For Sr2ZrSnO6 (I4/m), the biaxial strain in the (001) plane was sought at which the calculated mean nearest-neighbour distance equals 2.178 Å within 0.001 Å. All runs used PET-MAD-S 1.6 in UPET. Runs are restricted to 0, +0.75, +1.5 and +2.25 %.

A value of 2.170 Å is obtained in the first run, at 0 %. Given that stretching a crystal usually moves its atoms apart, and that the value so far is too low, the next setting is +1.5 %. It gives 2.179 Å. This lies within the tolerance, so the search ends here. Exactly 2.178 Å would correspond to about +1.333 %, as interpolation between the runs shows.